**Matching a wanted band gap among crystals of three elements**

The search covers 10 crystals of three elements, looking for one with a band gap of 0.71 eV, within 0.10 eV. Each candidate is calculated separately with PBEsol in GPAW. The atomic positions and cell shapes were taken from r2SCAN relaxations done beforehand. What is known in advance is the mean atomic mass of each candidate, given in the following table.

```
candidate	mean atomic mass (u)
BaTiTe3 (P3m1)	113.60
TiNi4Si3 (R3)	45.86
LiInSe2 (I4/mcm)	69.93
Hg2TeS (P4/mmm)	140.21
Sr2I2O (Cmmm)	89.01
ZnCN2 (R-3m)	26.35
SnSiO4 (C222_1)	35.13
KPb2Br5 (I4/mcm)	106.63
InBN2 (P3m1)	38.41
TaNb2W3 (Amm2)	153.05
```

Earlier results for crystals of three elements show that those with a higher mean atomic mass mostly have a smaller band gap. This guides the choice of the next candidate.

The first candidate is TiNi4Si3, with a band gap of 0.00 eV.

The value is below the target, so the next choice is ZnCN2, with a lower mean atomic mass of 26.35 u, and it gives 2.03 eV.

A straight-line estimate from the last two runs calls for a mean atomic mass of around 39.04 u. Next comes InBN2, the nearest remaining candidate at 38.41 u, which gives 0.88 eV.

After three runs, the search stops here. The pattern in the data, together with the rule behind the search, places the wanted mean atomic mass somewhere between 38.41 u and 45.86 u. None of the remaining candidates lies in that interval, and the best result so far is 0.88 eV, for InBN2.